We search for the strain along [001] under uniaxial stress that brings the Fermi velocity of ZrWC2 (Pmm2) to 3.168 ×10⁵ m/s ± 0.006 ×10⁵ m/s. All runs use r2SCAN in VASP 6.6.1. The choice of setting is limited to -3, -2, -1 and 0 %.

First run: 0 %, giving 3.059 ×10⁵ m/s. The search started at an end of the range. That result is too low. The remaining settings all lie on one side. We run -1 % next and obtain 3.095 ×10⁵ m/s. A linear estimate from the last two runs puts the target near -3.0 %. We run at -3 %, the closest setting, and get 3.172 ×10⁵ m/s. The target is met within the tolerance, and the search is complete.